This search covers 15 crystals that contain phosphorus. The target is a density of states near the Fermi level of 0.75 states/eV per atom, within 0.04 states/eV per atom. We run PW91 in VASP for one candidate at a time. The crystal structures were relaxed beforehand with another method, PBE. We already know the mean atomic mass of all candidates. The table gives it.

```
candidate           mean atomic mass (u)
Fe2GeP (P-6m2)                      53.8
TaMnP2 (P-3m1)                      74.5
Fe2BiP (P-6m2)                      87.9
Ba2AlPSe6 (P4/mmm)                  80.6
WP2 (Cmc2_1)                        81.9
Fe2AsP (P-6m2)                      54.4
Hg2PCl (R3m)                       116.9
TaNbAsP (Imm2)                      94.9
ZrFeP (P-62m)                       59.3
Fe2SbP (P-6m2)                      66.1
NbMnP2 (P-3m1)                      52.4
Ru2SbP (Pmn2_1)                     88.7
ZrNiP (P-62m)                       60.3
ZrZnP (P-62m)                       62.5
VMnP2 (P-3m1)                       42.0
```

We use a trend from earlier results. In crystals that contain phosphorus, a higher mean atomic mass usually comes with a lower density of states near the Fermi level. For ZrZnP, the first candidate, the density of states near the Fermi level is 0.57 states/eV per atom. The result is too low, so we go to a lower mean atomic mass. The next candidate is NbMnP2 (mean atomic mass 52.4 u). We get 0.60 states/eV per atom. The result is too low. Next comes a crystal with a lower mean atomic mass. We take VMnP2 (42.0 u) and get 0.77 states/eV per atom. This matches the target of 0.75 states/eV per atom. The search ends here.